Among 11 films with (100) faces, we look for a work function of 4.609 eV. A deviation of up to 0.030 eV is accepted. Candidates are calculated one by one with PBEsol, using GPAW. Earlier calculations give the mean nearest-neighbour distance of each candidate:

| candidate | crystal structure | film | mean nearest-neighbour distance (Å) |
|---|---|---|---|
| GaSb(100) | I-4m2 | 16.4 Å | 2.7929 |
| GaIn4Te5(100) | C2/m | 18.6 Å | 2.9539 |
| MoP2(100) | C2/m | 11.1 Å | 2.3958 |
| Co2NiCu(100) | I4/mmm | 5.1 Å | 2.4157 |
| Si2GeC(100) | Pmn2_1 | 5.1 Å | 2.0022 |
| HfCo2Si2(100) | I4/mmm | 5.5 Å | 2.3161 |
| CaPd2As2(100) | I4/mmm | 4.3 Å | 2.5119 |
| Al2CuAu(100) | P2_1/m | 18.6 Å | 2.5063 |
| Hf2Si3Ge(100) | C2 | 6.6 Å | 2.6362 |
| V3B4(100) | Immm | 7.4 Å | 1.9294 |
| YMnSi(100) | P4/nmm | 5.8 Å | 2.5243 |

For films with (100) faces, a larger mean nearest-neighbour distance mostly means a smaller work function. We use this to choose the next candidate. For GaIn4Te5(100), the first candidate, the work function is 4.355 eV. The result is below the target. Next: a crystal with a smaller mean nearest-neighbour distance, namely GaSb(100) (2.7929 Å). Result: 4.213 eV. The result for GaSb(100) moved away from the target. This goes against the rule of thumb. So mean nearest-neighbour distance is not all that counts. The search goes on. Since the result is too low, we choose a crystal with a smaller mean nearest-neighbour distance. This is CaPd2As2(100), at 2.5119 Å. Its result is 4.174 eV. For CaPd2As2(100), the value moved the wrong way. The mean nearest-neighbour distance alone does not decide the result. We continue. Since the result is too low, we choose a crystal with a smaller mean nearest-neighbour distance. This is HfCo2Si2(100), at 2.3161 Å. Its result is 4.633 eV. This is the crystal we wanted. It took four runs.